This section searches for the biaxial strain in the (001) plane at which CdCuSn2O4 (Amm2) has a density of 6.064 g/cm³, within 0.020 g/cm³. The runs use PBE in VASP 6.6.1. Results are available for 0, +0.8, +1.6 and +2.4 %, and nowhere in between.

Starting at 0 % gives a value of 6.186 g/cm³. The value so far is too high. Since stretching a crystal usually lowers its density, the next run uses +0.8 %, which gives 6.105 g/cm³. The change went the right way and fell short, so the search continues to +1.6 %, where the result is 6.029 g/cm³. Although the target of 6.064 g/cm³ lies between the results for +0.8 % and +1.6 %, no available setting reaches it within the tolerance. These two settings are neighbours. The closest result belongs to +1.6 %, at 6.029 g/cm³, and interpolating linearly gives about +1.23 % for the target.